The question addressed here is what pressure gives TiTa2NbN4 (P2/m) a density of 11.18 g/cm³, allowing a deviation of 0.01 g/cm³. It is answered by calculations with PBE in CP2K. Runs can be carried out at 0, 1.5, 3 and 6 GPa and at no other settings.

At 0 GPa, the initial calculation yields 11.06 g/cm³. So far the value is too low. It is known that pressure raises the density. The search therefore continues with 3 GPa, and the result is 11.17 g/cm³. This agrees with the target of 11.18 g/cm³ within the tolerance, and the search ends after two runs.